Among 12 point defects in crystals that contain sulfur, one with a change in volume per atom of 5.497 %, within 0.200 %, was sought. Candidates were calculated one after another with PET-OMat-S+D3(BJ), using UPET.

The distance to the site's neighbours of each candidate, known from earlier calculations, was as follows.

| candidate | crystal structure | defect | mean distance to neighbours (Å) |
|---|---|---|---|
| Zn2In2S5 | R3m | P-doped, cell of 36 atoms | 2.2454 |
| WMoSe2S2 | P3m1 | Fe-doped, cell of 24 atoms | 2.3951 |
| Sn4Se7S | P3m1 | Cl-doped, cell of 36 atoms | 2.8073 |
| HfSeS | P3m1 | Sb-doped, cell of 27 atoms | 2.7068 |
| Lu4S5O | C2 | 20% As | 2.8439 |
| W3MoS8 | Pmm2 | As-doped, cell of 24 atoms | 2.5640 |
| Ga2SeS | P-6m2 | Hg-doped, cell of 32 atoms | 2.6260 |
| ZrSeS | P3m1 | Cl-doped, cell of 27 atoms | 2.6987 |
| Mo2TeSe2S | P3m1 | 25% Sb | 2.9524 |
| AlPS4 | P-42c | Zn-doped, cell of 24 atoms | 2.3465 |
| SnS2 | Fd-3m | 25% Al | 2.4350 |
| W2Mo3Se7S3 | Cm | Cl-doped, cell of 30 atoms | 2.4692 |

The choice of candidates followed earlier results for point defects in crystals that contain sulfur, in which a larger distance to the site's neighbours mostly came with a larger change in volume per atom.

For the first candidate, Fe-doped WMoSe2S2, the result was -1.375 %. To raise the value, Mo2TeSe2S with 25% Sb was calculated next, its distance to the site's neighbours being 2.9524 Å and thus larger. The result was 5.520 %. The search ended here, since this was the crystal that had been sought.